**Share of Zn replaced by Mg and the volume per atom of Zn3CdSeS3 (R3m)**

This section determines the share of Zn replaced by Mg at which the volume per atom of Zn3CdSeS3 (R3m) reaches 23.310 Å³, within 0.100 Å³, using r2SCAN calculations in VASP 6.6.1. Runs can be carried out at 0, 33.3, 66.7 and 100 %, and at no other setting.

The opening run is made at 33.3 % and gives 22.463 Å³.

The result lies below the target. Since one run alone does not indicate the direction, a second run follows at 0 %, giving 21.705 Å³.

The last two runs, joined by a straight line, point to roughly 71 %. At 66.7 %, the closest setting that can be used, the result is 23.274 Å³.

The target of 23.310 Å³ is thereby met within the tolerance, and the search ends after three runs.

The following table gives all runs in the order in which they were carried out.

| share replaced (%) | volume per atom (Å³) |
|---|---|
| 33.3 | 22.463 |
| 0 | 21.705 |
| 66.7 | 23.274 |